Aim: find the pressure at which CoRuSi2 (P4mm) has a change in volume per atom of -2.642 %, within 0.200 %. Calculations with PBEsol in VASP 6.6.1. Only the following settings are open for runs: 3, 6, 9 and 12 GPa.

First run at 3 GPa: -1.302 %.

The starting setting was the end of the available range, and its value was too high. The search can move in one direction only. Next: 6 GPa, giving -2.510 %. That meets the target -2.642 % within tolerance. Search stopped after two runs.